We set out to find which pressure gives YSc2InN4 (P4mm) a lattice parameter c of 9.245 Å, within 0.007 Å, by calculating with PBE in ABINIT. The calculations can only be run at a fixed set of settings, however: 0, 2.5, 5 and 7.5 GPa.

The first run, at 0 GPa, gives 9.393 Å.

Because pressure usually shortens the lattice parameters, a value that is too high points towards 2.5 GPa. Running that setting yields 9.337 Å.

The linear estimate from the two latest runs is about 6.6 GPa. Running at 7.5 GPa, the nearest possible setting, gives 9.244 Å.

The result is within the tolerance, so the search finishes after three runs.